Which strain along [010] under uniaxial stress gives Al7GaP8 (Pm) the wanted minimum direct gap

To find the strain along [010] under uniaxial stress that gives Al7GaP8 (Pm) a minimum direct gap of 2.04 eV within 0.02 eV, I ran r2SCAN calculations in the unnamed plane-wave code. Settings other than -2, -1, 0, +1 and +2 % cannot be run.

I started at −2 %, which gives 2.31 eV. With the first run at the limit of the range giving a value that was too high, every remaining setting lies on one side of it. Next in line was −1 %, which gave 2.26 eV. Right direction, too short a step. Going further, to +1 %, gives 2.04 eV. The result is within the tolerance. The search is finished after three runs.